**Matching a specified minimum direct gap among crystals of space group Cm**

This search determines which of 9 crystals of space group Cm reaches a minimum direct gap of 1.301 eV within 0.060 eV. The minimum direct gap is obtained with HSE06@PBE in GPAW 26.7.0, for one candidate per run. Structures used in these calculations had been relaxed with r2SCAN+D3(BJ). The following table gives the mean atomic mass of every candidate, which is available in advance.

| candidate | mean atomic mass (u) |
|---|---|
| In8Te2Se3S3 | 94.2 |
| Ga8Te2Se3S3 | 71.6 |
| Sb6Te4Se4S | 105.9 |
| Nb2SeS3Br4 | 68.1 |
| WMoTeS3 | 83.9 |
| Al8Te2Se3S3 | 50.3 |
| GeSn2Se5S | 81.9 |
| BiSb5Te7Se2 | 124.6 |
| Sn3Se5S | 87.0 |

Among crystals of space group Cm, a higher mean atomic mass has mostly gone with a smaller minimum direct gap in earlier results. The next candidate is chosen on this basis.

Starting with Nb2SeS3Br4, the calculation yields a minimum direct gap of 2.049 eV. To lower the result, In8Te2Se3S3 is chosen, whose mean atomic mass is higher (94.2 u). Its value is 1.001 eV. The two most recent results, on a straight line, reach the target at a mean atomic mass of approximately 86.7 u. Calculated next: Sn3Se5S (87.0 u), with 1.318 eV. This is the crystal that was looked for. No further candidates are examined.